Screening crystals of two elements by volume per atom

Among 11 crystals of two elements, which one reaches a volume per atom of 16.3 Å³, within 0.6 Å³? We calculate the volume per atom with r2SCAN in VASP, candidate by candidate.

We already know the mean atomic mass of every candidate. It is listed below:

```
candidate           mean atomic mass (u)
TbTl (CsCl type)                     182
AlCu2 (fluorite)                      51
CdSe (rock salt)                      96
Zr2O (rutile)                         66
SrO (P6_3/mmc)                        52
GaC (wurtzite)                        41
KF (CsCl type)                        29
TiTe (NiAs type)                      88
BN (Cmm2)                             12
Al3Cu (Cu3Au type)                    36
CsMg3 (Pmm2)                          51
```

We know something from earlier results. In crystals of two elements, the volume per atom is mostly larger when the mean atomic mass is higher. The search uses this. The first candidate is TiTe. Its volume per atom comes out as 21.6 Å³. The result is too high. Zr2O has a lower mean atomic mass, namely 66 u. It comes out at 16.0 Å³. The target was 16.3 Å³. This crystal meets it, so the search stops here.